What we set out to find was the biaxial strain in the (001) plane that brought the minimum optical phonon frequency of Si3N4 (I-43d) to 268.51 cm⁻¹ within 0.70 cm⁻¹, using PBE calculations in VASP. Only the settings 0, +1, +2 and +3 % are admissible for the calculations.

The first run, at +3 %, gave 267.07 cm⁻¹. That first run, at the outermost setting, gave a value that was too low. Nothing lay past it, so we went the other way to +2 %, and the result was 270.53 cm⁻¹. No available setting gave a result within the tolerance of the target. The two neighbours +2 % and +3 % straddled 268.51 cm⁻¹, and +3 % was the closer of them, with 267.07 cm⁻¹. A straight line through both results crossed the target near +2.6 %.